The aim was a volume per atom of 16.62 Å³ for Nb3Pt (Pm-3n), to within 0.04 Å³, by adjusting the biaxial strain in the (111) plane. The calculations used PBEsol in GPAW. No settings other than -3, -1.5, 0, +1.5 and +3 % can be used for the runs.

At 0 %, the calculation gives 16.83 Å³.

At this point the result is too high. It is known that stretching a crystal usually gives it more volume, so the search moves to −1.5 %. This gives 16.62 Å³. That is close enough to the target of 16.62 Å³, and the search concludes after two runs.